A screen of crystals of space group R3m by maximum zone-centre phonon frequency without LO shift

Which of 11 crystals of space group R3m had a maximum zone-centre phonon frequency without LO shift of 588.3 cm⁻¹, within 20.0 cm⁻¹? The maximum zone-centre phonon frequency without LO shift was calculated for one candidate at a time with SevenNet-0 in SevenNet.

For each candidate, the volume per atom was known from previous calculations. These values are collected in the following table.

```
candidate     volume per atom (Å³)
Sc2Zn2CdO6                  13.311
GaAlN2                      11.185
HgPb3Te4                    44.364
MgRuBiP                     22.471
Hf2Nb2CrN5                  10.931
Ga2In3Sb2As3                29.791
AlInSbN                     22.040
CaZrO2F2                    12.798
GeSnCO                      15.500
Ga5SbP2N2                   18.876
Al4InN5                     11.676
```

The choice of candidates drew on a pattern seen earlier in crystals of space group R3m: where the volume per atom was larger, the maximum zone-centre phonon frequency without LO shift was mostly lower.

First came Al4InN5, and its maximum zone-centre phonon frequency without LO shift turned out to be 783.3 cm⁻¹. Since the value was above the target, AlInSbN was tried next, with a larger volume per atom of 22.040 Å³. The result was 582.6 cm⁻¹. This was the crystal in question, since its value lay within the tolerance of the target.